# Screening crystals that contain magnesium for a chosen effective electron mass

Among 10 crystals that contain magnesium, one with an effective electron mass of 0.29 mₑ is sought. The tolerance is 0.01 mₑ. Candidates are calculated one after another with LDA in SIESTA.

Earlier calculations give the band gap for every candidate. They are listed below.

| candidate | structure | band gap (eV) |
|---|---|---|
| Mg2ZnCd3Te2Se4 | Cm | 0.9 |
| Mg4AsCl5 | P-62m | 2.7 |
| MgZnSi2O6 | Cm | 3.8 |
| CaMgAsI | Pmm2 | 1.1 |
| Mg2SiGeN4 | Pc | 3.6 |
| MgZn3Cd4O8 | Pm | 0.3 |
| Mg2CdSe2S | Cmc2_1 | 2.1 |
| Mg2CdO3 | C2/m | 2.1 |
| Mg3Se2S | Imm2 | 2.7 |
| MgS | Cmcm | 2.3 |

Among crystals that contain magnesium, a larger band gap mostly goes with a larger effective electron mass. The search uses this to pick candidates. The first run is for Mg2CdSe2S. It gives 0.17 mₑ. This result is too low. A crystal with a larger band gap is therefore next. This is Mg2SiGeN4, with a band gap of 3.6 eV. It gives 0.31 mₑ. This result is too high. A crystal with a smaller band gap is therefore next. This is Mg4AsCl5, with a band gap of 2.7 eV. It gives 0.29 mₑ. This is within the tolerance. This crystal is the one sought.